The task is to find the biaxial strain in the (100) plane at which the density of states near the Fermi level of Zr2HfCo6Si6 (C2/m) reaches 0.588 states/eV per atom, within 0.005 states/eV per atom. Calculations with PBE in VASP answer this. Calculations are available only at 0, +1, +2 and +3 %.

The starting point is +2 %. There the value is 0.658 states/eV per atom.

This is above the target. A second point is needed to see the trend. At +1 % the value is 0.622 states/eV per atom.

The straight line through the last two points gives +0.1 %. The nearest possible setting is 0 %. There the value is 0.588 states/eV per atom.

The tolerance is met. The search took three runs in total.